We are looking for a crystal with a Debye temperature of 283.32 K, give or take 20.00 K, among 13 crystals that contain sodium. Each candidate is calculated in turn with PBEsol, using Quantum ESPRESSO 7.5. For each candidate, the volume per atom from previous calculations is listed below.

| candidate | volume per atom (Å³) |
|---|---|
| Na2LiF3 (Immm) | 11.1 |
| NaTaN2 (R-3m) | 11.8 |
| KNa3O2 (Pn-3m) | 16.2 |
| Ba2NaClO6 (Fm-3m) | 12.9 |
| Na2ScH4ClO4 (P4/nmm) | 12.9 |
| Na4ICl3 (Pm-3m) | 25.3 |
| Na2TaNbO6 (R3) | 11.8 |
| NaCaP (P-62m) | 22.2 |
| Na4SiGeO6 (Cm) | 13.5 |
| NaPN2 (I-42d) | 10.9 |
| Na2Te (antifluorite) | 31.8 |
| NaLiCo2O4 (R-3m) | 8.6 |
| NaYSe2 (R-3m) | 24.9 |

Previous results suggest that, for crystals that contain sodium, the Debye temperature is mostly lower where the volume per atom is larger. Candidates are picked with this in mind.

A first run on NaCaP returns a Debye temperature of 440.15 K.

Since that is too high, Na2Te is run next for its larger volume per atom (31.8 Å³). It gives 202.38 K.

As the result is below the target, the next candidate should have a smaller volume per atom. Na4ICl3, at 25.3 Å³, comes out at 243.42 K.

Too low. Moving to a smaller volume per atom, we try NaYSe2 (24.9 Å³), which gives 274.61 K.

With 274.61 K for NaYSe2, the target of 283.32 K is met, and the search ends after four runs.